## Finding the biaxial strain in the (001) plane that gives ZnS (zinc blende) the wanted mean nearest-neighbour distance

This search concerns ZnS (zinc blende). We want the biaxial strain in the (001) plane at which its mean nearest-neighbour distance is 2.3314 Å, within 0.0006 Å. All runs use Stillinger-Weber in LAMMPS. Only the settings -3, -2, -1 and 0 % can be used for the runs.

The first run is at 0 %. It gives 2.3409 Å.

The value so far is too high. Since stretching a crystal usually moves its atoms apart, we move to −2 %. It gives 2.3315 Å. This is close enough to 2.3314 Å. We stop after two runs.